### Choosing among crystals that contain carbon by their elastic constants C12

Problem: find a crystal among 12 crystals that contain carbon with an elastic constant C12 of 153.6 GPa, within 5.0 GPa. Method: calculate the elastic constant C12 with PET-MAD-S 1.6 in UPET, candidate by candidate.

Earlier calculations give the formation energy of each candidate, as listed in the table below.

```
candidate            formation energy (eV/atom)
Mg3GaC (Pm-3m)                            0.092
HfNb4C2N3 (R-3m)                         -1.060
Ge3C (P-4m2)                              0.517
Nb4Ge3C (P-43m)                           0.492
VW2CN2 (P3m1)                            -0.526
Zr2Nb2CN3 (R-3m)                         -1.377
TaSiC2 (R-3m)                             0.147
Ti2Al3C4 (P6_3/mmc)                      -0.563
Ge3C (P3m1)                               0.560
HfV4C3 (P6_3/mmc)                        -0.514
Ta4NbC5 (P-6m2)                          -0.302
ZrHfAl4C5 (R3m)                          -0.561
```

Earlier results for crystals that contain carbon show that those with a higher formation energy mostly have a lower elastic constant C12. This guides the choice. We begin with ZrHfAl4C5. Its elastic constant C12 comes out as 107.1 GPa. The value falls short of the target, which points to a crystal with a lower formation energy. HfNb4C2N3 has -1.060 eV/atom, and its calculation gives 153.8 GPa. The result for HfNb4C2N3, 153.8 GPa, lies within the allowed range around 153.6 GPa. The search took two runs.